The task is to find the pressure at which CdHgTeSe (R3m) has a volume per atom of 31.8 Å³, within 0.1 Å³. The calculations are carried out with PBE in the unnamed code. The runs are restricted to 0, 1, 2 and 3 GPa, and no other settings can be used.

At 0 GPa, the first calculation gives 33.3 Å³. The current value is too high, and pressure lowers the volume per atom. This points towards 2 GPa, where the result is 31.7 Å³. As this falls within the tolerance, we stop the search, having made two runs in total. Interpolated between the runs, the value of exactly 31.8 Å³ lies at about 1.87 GPa.